The aim is to find which of 10 crystals that contain chlorine has an entropy at 298 K of 40.1 J/(K·mol of atoms), within 0.8 J/(K·mol of atoms). The entropy at 298 K is calculated with PET-OMAD-S in UPET 0.3.1, one candidate at a time. Known values of the mean atomic mass for the candidates:

| candidate | structure | mean atomic mass (u) |
|---|---|---|
| Rb4Br3Cl | Pm-3m | 77.1 |
| BaICl | P4/nmm | 99.9 |
| SrClF | P4/nmm | 47.4 |
| PbClF | P4/nmm | 87.2 |
| Na4ICl3 | Pm-3m | 40.7 |
| Ba2PCl | R-3m | 85.3 |
| K2PtCl4 | P4/mmm | 59.3 |
| SrCl2 | fluorite | 52.8 |
| Sr4H4BrCl3 | I4mm | 45.1 |
| InCl | Cmcm | 75.1 |

Earlier results for crystals that contain chlorine show that those with a higher mean atomic mass mostly have a higher entropy at 298 K, which guides the choice.

The first candidate is SrClF, with an entropy at 298 K of 32.2 J/(K·mol of atoms). Too low, so we move to a higher mean atomic mass: K2PtCl4, with 59.3 u, gives 39.8 J/(K·mol of atoms). This is within tolerance of the target, 40.1 J/(K·mol of atoms), so this crystal is the one sought. The search took two runs.